**Screening the estimated Vickers hardness of crystals that contain aluminium**

To find a crystal with an estimated Vickers hardness of 3.96 GPa within 0.06 GPa among 12 crystals that contain aluminium, candidates are calculated one after another with GFN1-xTB in tblite. Values of the mean nearest-neighbour distance, known from earlier calculations, are given for each candidate in the table below.

```
candidate     structure  mean nearest-neighbour distance (Å)
Al3AsP2              Cc                               2.3888
Al2Ga2SbAsP2         Pm                               2.4144
AlB4N5              R3m                               1.5841
AlGa2P3            P3m1                               2.4203
Al2Ga6As7N         P3m1                               2.3746
AlIn3P4           P-4m2                               2.5093
Al6GaBP8          F-43m                               2.3169
Al4GaP5             R3m                               2.4038
AlGa5As5P            Pm                               2.4586
Al4Ga4As3P5          Cm                               2.4019
Al3Ga2AsP4          R3m                               2.4083
Al2GaIn3P6         P3m1                               2.4710
```

For crystals that contain aluminium, earlier results link a larger mean nearest-neighbour distance with a lower estimated Vickers hardness in most cases, which indicates where to look next. For Al2Ga2SbAsP2, the first candidate, the result is 4.62 GPa. A value that is too high calls for a larger mean nearest-neighbour distance, so AlGa2P3, whose mean nearest-neighbour distance is 2.4203 Å, is calculated next, giving 5.68 GPa. Against the rule of thumb, the value for AlGa2P3 is further from the target than before. The mean nearest-neighbour distance is therefore not all that counts, and further candidates follow. The next candidate, Al2GaIn3P6, has a larger mean nearest-neighbour distance of 2.4710 Å, chosen because the last result was too high. Its result is 4.54 GPa. With the result above the target, the search moves to a larger mean nearest-neighbour distance and takes AlIn3P4 (2.5093 Å), which gives 3.92 GPa. The search therefore ends here, with this crystal as the one sought.